Which of 11 crystals that contain strontium has a mean nearest-neighbour distance of 2.159 Å, within 0.020 Å? This is found by calculations with vdW-DF3-opt1 in Quantum ESPRESSO 7.5, one candidate at a time.

The mean atomic mass of each candidate is available beforehand. It is shown here.

```
candidate  structure  mean atomic mass (u)
SrPtTeO6        P312                    56
SrMg2AsP        P3m1                    48
SrC2            C2/m                    37
SrHfO3          R-3c                    63
SrZrO3        I4/mcm                    45
SrTiO3          R-3c                    37
SrTl2O2         R-3m                   106
SrSnO3          R-3c                    51
SrCu2O3         Cmmm                    44
SrPbO2          P4mm                    82
BaSrTl4O4       P2/m                   111
```

Among crystals that contain strontium, a higher mean atomic mass has mostly been found together with a larger mean nearest-neighbour distance. The choice of candidates is guided by this.

First, BaSrTl4O4 is calculated. The result is 2.574 Å. The result is too high. A lower mean atomic mass is therefore sought. SrPbO2 is chosen (82 u), and it gives 2.369 Å. The last two results are joined by a straight line. It meets the target near a mean atomic mass of 52 u. So SrSnO3 is taken, at 51 u, and gives 2.151 Å. A value of 2.151 Å is found for SrSnO3. This meets 2.159 Å. All together, three runs were needed.